The strain along [010] under uniaxial stress at which HfTiN (Cmmm) reaches a given density

Search for the strain along [010] under uniaxial stress that brings the density of HfTiN (Cmmm) to 9.43 g/cm³, within 0.01 g/cm³. The values are calculated with MACE-MPA-0 in MACE. The set of possible settings is fixed. It consists of -2.4, -1.2, 0, +1.2 and +2.4 %.

First run: 0 %, giving 9.53 g/cm³.

Because stretching a crystal usually lowers its density and the current value is too high, the next setting to try is +2.4 %. This yields 9.43 g/cm³. That meets the tolerance, and the search stops after two runs.